Films that contain magnesium selected by their surface energy

Using HSE06 in the unnamed code, we calculate the surface energy of 16 films that contain magnesium one at a time until one reaches 1.02 J/m², within 0.04 J/m².

For each candidate, the table below lists the mean nearest-neighbour distance obtained in earlier calculations.

```
candidate	crystal structure	film	mean nearest-neighbour distance (Å)
Mg2InCuS4(100)	I-42m	8.4 Å	2.386
Mg6Se5S(010)	C2/m	17.2 Å	2.626
SrMg2As2(11-20)	P-3m1	8.8 Å	2.720
Mg2CdHgTe4(11-20)	P3m1	6.9 Å	2.757
Mg2SbN3(100)	Cmc2_1	5.1 Å	1.980
MgZn2P2(11-20)	P-3m1	9.8 Å	2.451
Mg2CdSe3(010)	Cc	19.0 Å	2.565
MgZn2Hg2Te5(100)	I-4m2	4.5 Å	2.657
Mg2Zn3TeSe4(11-20)	R3m	4.1 Å	2.446
Mg2Cd3Te3Se2(010)	Cm	4.5 Å	2.603
Mg3N2(10-10)	P6_3/mmc	6.0 Å	2.026
BaMgF4(010)	Cmc2_1	14.6 Å	2.079
Mg2V2O7(110)	C2/m	5.0 Å	1.749
Mg2ZnCdSe4(100)	I-42m	8.9 Å	2.443
MgZn2N2(10-11)	P-3m1	12.8 Å	2.064
Mg2Zn2HgSe5(100)	I-4m2	8.3 Å	2.475
```

Earlier results give a useful pointer here: among films that contain magnesium, those with a larger mean nearest-neighbour distance tend, in most cases, to have a lower surface energy.

For Mg2SbN3(100), the first candidate, the calculated surface energy is 1.36 J/m².

Being above the target, this result leads us to BaMgF4(010), which has a larger mean nearest-neighbour distance of 2.079 Å. The calculation returns 0.31 J/m².

From a linear estimate based on the last two results, the target should lie at a mean nearest-neighbour distance near 2.012 Å. The nearest remaining candidate, Mg3N2(10-10) at 2.026 Å, gives 1.33 J/m².

As the value is too high, the next candidate should have a larger mean nearest-neighbour distance. For MgZn2N2(10-11), with 2.064 Å, the calculation gives 1.05 J/m².

That crystal meets the target within the tolerance, so the search concludes here, having taken four runs.